Using PBEsol in VASP, we look for the thickness of a film with (001) faces that brings the net spin moment per atom of Fe (bcc) to 2.63 μB, within 0.01 μB. We treat the settings as a discrete list: 5.6, 7, 8.4 and 9.8 Å. A run at any value outside this list is not possible.

We begin at 8.4 Å, which gives 2.51 μB. The value lies below the target. A single run gives no direction, so we add a second run at 7 Å, which gives 2.53 μB.

We are moving toward the target, but too slowly. A run further on, at 5.6 Å, gives 2.63 μB. This result meets the target within the tolerance, and the search ends.

Here are all the runs from this section, in the order we carried them out.

```
thickness (Å)  net moment per atom (μB)
8.4                                2.51
7                                  2.53
5.6                                2.63
```